I looked for the biaxial strain in the (001) plane at which the band gap of TeO2 (P4_12_12) reaches 4.577 eV, within 0.020 eV, by calculating it with DD-RSH-CAM in VASP 6.6.1. Prior to these calculations, the crystal structures were relaxed with HSE06. Only 0, +1, +2 and +3 % can be used as settings.

At 0 %, the first calculation yields 4.763 eV. First run: an extreme setting, and the value is too high. There is nothing further out in that direction, so the search moves the other way. +1 % gives 4.678 eV.

Drawing a straight line through the two most recent results puts the target at roughly +2.2 %. The nearest setting I can use is +2 %. It gives 4.570 eV. That is close enough to the target of 4.577 eV, and no further runs were needed.